Matching a desired density of states near the Fermi level within a set of crystals of space group P-62m

The question here is which of 8 crystals of space group P-62m has a density of states near the Fermi level of 0.211 states/eV per atom, within 0.010 states/eV per atom. The density of states near the Fermi level is calculated with TPSS in VASP 6.6.1, one candidate at a time. These calculations start from structures previously relaxed with PBEsol.

For each candidate, the mean atomic mass is known in advance, as listed here.

<table>
<tr><th>candidate</th><th>mean atomic mass (u)</th></tr>
<tr><td>Zr3Cu4Ge2</td><td>75</td></tr>
<tr><td>Zr3Cu4Pb2</td><td>105</td></tr>
<tr><td>Pt6Si2Ge</td><td>144</td></tr>
<tr><td>Zr3Ga2Cu4</td><td>74</td></tr>
<tr><td>MoN</td><td>55</td></tr>
<tr><td>TaN</td><td>97</td></tr>
<tr><td>Zr3Cu4Si2</td><td>65</td></tr>
<tr><td>NbCrGe</td><td>73</td></tr>
</table>

Earlier results help here. Among crystals of space group P-62m, those whose mean atomic mass is higher mostly have a density of states near the Fermi level that is lower, and this guides the choice.

For Zr3Cu4Pb2, the first candidate, the result is 0.448 states/eV per atom. The result is too high. Following the rule of thumb, we pick Pt6Si2Ge, which has a higher mean atomic mass of 144 u, and obtain 0.204 states/eV per atom. This is the crystal we wanted, and the search ended after two runs.